We wanted to find the pressure at which W2Mo2Se5S3 (P3m1) had a density of 8.55 g/cm³, give or take 0.04 g/cm³. For that we ran PBE+D3(BJ) in the unnamed plane-wave code. Only the settings 0, 2, 4, 6 and 8 GPa are admissible for the calculations.

At 0 GPa, the starting point, the calculation gave 7.72 g/cm³. Since pressure raises the density, and our value was too low, we went to 4 GPa next. It came out at 8.20 g/cm³. Joining the last two results with a straight line pointed to about 6.9 GPa for the target. The run at 6 GPa, the nearest available setting, gave 8.38 g/cm³. From the last two runs, a linear estimate gave about 7.9 GPa. We could not run exactly there, so we took 8 GPa and got 8.54 g/cm³. This was close enough to 8.55 g/cm³, so no further runs were needed.

For reference, this is every run we made, listed in the order we made them.

| pressure (GPa) | density (g/cm³) |
|---|---|
| 0 | 7.72 |
| 4 | 8.20 |
| 6 | 8.38 |
| 8 | 8.54 |